Let me now determine at which biaxial strain in the (0001) plane the band gap of Si3GeO8 (P3) equals 4.74 eV to within 0.01 eV. I calculate it with PBEsol, running VASP. Keep in mind that the only settings I am able to compute are -2.4, -1.2, 0, +1.2 and +2.4 %.

At 0 % I obtain 4.69 eV.

This falls short of the target. To see which way the value moves, I add a run at -2.4 % and get 4.74 eV.

That is within the tolerance, so I stop here.